Question: which of 12 crystals that contain aluminium has a density of 6.404 g/cm³, within 0.200 g/cm³? The density is calculated with PBE in the unnamed code, one candidate at a time.

The table lists the known mean atomic mass of each candidate.

| candidate | mean atomic mass (u) |
|---|---|
| AlNi3 (P-6m2) | 50.8 |
| BaAlC3N3 (Fm-3m) | 30.3 |
| Al3B2As (P6/mmm) | 29.6 |
| AlNi (P6/mmm) | 42.8 |
| TaAlCl6 (R-3m) | 52.6 |
| Al2InSb3 (I-4m2) | 89.0 |
| Al5P2 (C2/m) | 28.1 |
| Al4Ni3Pd (P4/mmm) | 48.8 |
| Al2O (I4/mmm) | 23.3 |
| Sc2AlN2 (P6mm) | 29.0 |
| AlIn3Sb2 (P6/mmm) | 102.5 |
| Al2Cu (I4/mcm) | 39.2 |

Guide: among crystals that contain aluminium, earlier results link a higher mean atomic mass with a higher density in most cases.

1. First candidate: AlNi3, with 7.242 g/cm³.
2. To lower the result, the next crystal has a lower mean atomic mass: AlNi, 42.8 u, giving 4.720 g/cm³.
3. A straight line through the last two results puts the target at a mean atomic mass of about 48.1 u. Of those left, Al4Ni3Pd (48.8 u) is nearest and gives 6.351 g/cm³.

That is the crystal we were looking for, found after three runs.